I want the biaxial strain in the (010) plane at which the volume per atom of Ga3InO6 (Cm) reaches 11.357 Å³, within 0.020 Å³. I calculate it with GFN1-xTB in tblite 0.8.0. Only -3, -2, -1 and 0 % can be computed, so I stay with those.

I begin with -1 % and get 11.686 Å³.

The value so far is too high. Since stretching a crystal usually gives it more volume, I moved to -3 %, which gave 11.367 Å³. That meets the target of 11.357 Å³, and I end the search.